## Tuning the transverse strain of NiCu2Ag (R3m) through the strain along [0001] under uniaxial stress

Target: a transverse strain of -0.55 % for NiCu2Ag (R3m), within 0.06 %. The strain along [0001] under uniaxial stress is varied in PBE runs with VASP 6.6.1. We can run at -2, -1, +1 and +2 % only.

The first run, at +1 %, gives -0.26 %. A crystal that is stretched in one direction usually shrinks across it. With the current value too high, the next setting is +2 %, which yields -0.51 %. The result is within tolerance, which ends the search after two runs.